I looked for the biaxial strain in the (001) plane at which the strain normal to the plane of CoCuAg2 (Pmm2) comes to 1.77 %, within 0.40 %, using PBEsol in VASP. Settings other than -3, -1.5, +1.5 and +3 % cannot be run.

At -3 %, the first run gives 4.13 %. The value so far is too high. Since a crystal that is stretched in a plane usually gets thinner across it, the next run was +1.5 %, which gave -1.55 %. A straight line through the last two runs reaches the target at about -1.1 %. The nearest available setting is -1.5 %, which gives 1.91 %. This lies within the tolerance of the target, which ends the search.

For reference, the full list of runs, oldest first:

```json
[
  {"strain (%)": -3, "normal strain (%)": 4.13},
  {"strain (%)": 1.5, "normal strain (%)": -1.55},
  {"strain (%)": -1.5, "normal strain (%)": 1.91}
]
```